The strain normal to the plane of HfTiW2Si4 (Pm) depends on the biaxial strain in the (001) plane. We look for the biaxial strain in the (001) plane at which it equals 0.967 %, within 0.090 %. All runs use PBEsol in VASP. Only the settings -1, -0.5, +0.5 and +1 % are available for the calculations.

We begin at -0.5 %. The result is 0.482 %. The value so far is too low. We know that a crystal that is stretched in a plane usually gets thinner across it. This tells us which side to search. The next setting is -1 %, and it gives 0.984 %.

The value matches the target within the tolerance. The search is complete after two runs. A finer estimate by interpolation puts exactly 0.967 % at about -0.983 %.